## Tuning the mean nearest-neighbour distance of B6O (R-3m) by strain along [0001] under uniaxial stress

For B6O (R-3m), we want the strain along [0001] under uniaxial stress at which its mean nearest-neighbour distance equals 1.5542 Å within 0.0009 Å. Runs with SCAN in VASP 6.6.1 settle this. Calculations were possible only at -4.5, -3, -1.5 and 0 %.

We start at −3 %, which gives 1.5603 Å.

The value so far is too high. Since stretching a crystal usually moves its atoms apart, the next setting should lie on the side that corrects this, so we try −4.5 %, which gives 1.5548 Å. The result is within the tolerance, so the search is complete after two runs in total.